The volume per atom of SnGeSiC (Cm) depends on the pressure. Using r2SCAN in VASP 6.6.1, we search for the setting that brings it to 17.0 Å³, within 0.2 Å³. The setup permits calculations at 0, 5, 10 and 20 GPa, and no other values can be chosen.

Starting at 0 GPa, the value comes out as 18.3 Å³. It is known that pressure lowers the volume per atom. With the present value too high, the search therefore continues with 5 GPa, and the result is 17.1 Å³. This agrees with the target of 17.0 Å³ within the tolerance, which concludes the search after two runs.